### Finding the pressure that gives Ru (hcp) the wanted transverse speed of sound

So here's the problem: for Ru (hcp), what pressure gives a transverse speed of sound of 4.014 km/s, to within 0.010 km/s? We'll work it out with PET-OMAD-S calculations in UPET 0.3.1. The set of possible runs is limited to 0, 3, 6 and 9 GPa.

Our first setting is 0 GPa, and it gives 3.900 km/s. So the opening run was at the edge of the range, and it gave too low a value. There is no room to go further out, which means every remaining candidate is on one side. We take 6 GPa next and get 3.988 km/s. A linear estimate from the last two points puts the target near 7.8 GPa. So we go to 9 GPa, the closest available setting, and get 4.037 km/s. The search stops with no setting found. The two neighbours 6 GPa and 9 GPa bracket the target, 4.014 km/s, but both results are outside the tolerance. We report 9 GPa as the closest, at 4.037 km/s, and note that a straight line between the two results reaches the target at about 7.6 GPa.

To keep track, the table below lists every run so far in the order it was carried out.

```
pressure (GPa)  transverse speed of sound (km/s)
0                                          3.900
6                                          3.988
9                                          4.037
```